At what share of Ga replaced by B is the volume per atom of GaAlN2 (P3m1) equal to 8.9 Å³, within 0.1 Å³? We settle this with PBEsol calculations in VASP. Keep in mind that the runs are limited to 0, 33.3, 66.7 and 100 %.

At 33.3 %, the first result is 9.8 Å³.

Too high so far. A second run at 66.7 %, to learn the direction, gives 8.9 Å³.

This lands close enough to 8.9 Å³, and we stop.